We search 13 crystals that contain cobalt for one with a density of 8.92 g/cm³, within 0.20 g/cm³. One candidate at a time is calculated with PBEsol in VASP. The mean atomic mass is known for all candidates and is given below.

\begin{tabular}{lrr}
\hline
candidate & structure & mean atomic mass (u) \\
\hline
MnFe3Co4P4 & Pm & 48.51 \\
ZrHfCo4Ge4 & Cmmm & 79.60 \\
Fe2Co3Cu3 & P4mm & 59.89 \\
SrCo2Si2 & I4/mmm & 52.33 \\
CoNi2RuSi8 & P4mm & 41.84 \\
CoSnO3 & R32 & 45.13 \\
CoNi2Cu & P3m1 & 59.97 \\
Co3Cu & P-6m2 & 60.09 \\
Ti2AlCo & P4/mmm & 45.41 \\
Co2As & P4/nmm & 64.26 \\
Co2NiSn & P4/mmm & 73.82 \\
MnCoPd & P-3m1 & 73.43 \\
CoAuSn4 & P4/mmm & 121.79 \\
\hline
\end{tabular}

The choice is guided by earlier results for crystals that contain cobalt. In these, the crystals with a higher mean atomic mass mostly also have a higher density. Candidate 1 is Co2NiSn, with a calculated density of 9.88 g/cm³. To lower the result, we choose a lower mean atomic mass. The candidate Co2As (64.26 u) gives 9.08 g/cm³. This matches the target of 8.92 g/cm³ within the tolerance, so this crystal is the one we are looking for.